This search looked for the share of Ca replaced by Ba that gave CaS (rock salt) a lattice parameter a of 5.925 Å, within 0.040 Å. The lattice parameter a was calculated with PBE, using Quantum ESPRESSO. Runs were possible only at the settings 0, 25, 50, 75 and 100 %, so the calculations were limited to these values.

The search began at 100 %, with a result of 6.438 Å.

The value from the first run was too high, and that run had been made at one end of the range of settings. This left only settings on one side, and of these 50 % was run next, giving 6.141 Å.

From a straight line through the two most recent runs, the target lay at about 14 %. The next run was made at 25 %, the nearest available setting, and gave 5.950 Å.

The result was within the tolerance, and the search ended here after three runs.